Target: a band gap of 1.48 eV (tolerance 0.01 eV) for GaAlAs2 (R3m), to be reached by adjusting the strain along [0001] under uniaxial stress. Method G0W0@PBE, code VASP. All calculations start from structures previously relaxed with PBEsol. No settings other than 0, +1.2, +2.4 and +3.6 % can be run.

At 0 %, the result is 1.68 eV. The value from the first run, taken at a range limit, exceeds the target. The search continues on the one open side with +1.2 %, which gives 1.65 eV. Still short of the target in the same direction, so the next run is at +3.6 %. It gives 1.48 eV. This matches the target within tolerance. Three runs in total.

For reference, the runs described so far, in the order they were made:

```
strain (%)  band gap (eV)
0                    1.68
1.2                  1.65
3.6                  1.48
```